At which pressure does the density of SiGeO4 (C2/m) come to 5.337 g/cm³, within 0.006 g/cm³? I tried to answer this with PBEsol calculations in Quantum ESPRESSO. I could only run the calculations at 0, 1.5, 3 and 6 GPa, so the answer has to come from those settings.

The first calculation, at 0 GPa, comes out at 5.277 g/cm³.

So far the value was too low. It is well established that pressure raises the density, so the next setting to try was 1.5 GPa, and it gave 5.307 g/cm³.

By a straight line through the last two points, the target should lie around 3.0 GPa. At 3 GPa, the nearest setting, the result is 5.338 g/cm³.

That result lies within the tolerance, so three runs were all it took.